Using the unnamed code with HSE06, candidates among 12 crystals that contain niobium are calculated one by one until one has a transverse speed of sound of 3.12 km/s, within 0.08 km/s.

Candidates with their known mean atomic mass:

```
candidate  structure  mean atomic mass (u)
Ta2NbSiC4       P3m1                    66
Ta5Nb           R-3m                   166
NbO2        I4_1/amd                    42
NbAl5Ni4      P4/mmm                    46
NbAl5Ni2      I4/mmm                    43
NbRuMo2       P4/mmm                    96
TaNb2Mo3      P4/mmm                   109
TaNbIn2O8         P2                    53
NbO2          I4_1/a                    42
TaNb3B4        Pm-3m                    63
NbAl5Co4      P4/mmm                    46
Nb6CN2         P-31m                    66
```

Earlier results for crystals that contain niobium show that those with a higher mean atomic mass mostly have a lower transverse speed of sound. This guides the choice.

Run 1 is Ta2NbSiC4. Result: 3.28 km/s. The result is above target. Next comes TaNb2Mo3, whose mean atomic mass is higher at 109 u, and it gives 2.45 km/s. The result is below target. Next comes NbRuMo2, whose mean atomic mass is lower at 96 u, and it gives 3.09 km/s. Match found. The search ends with this crystal.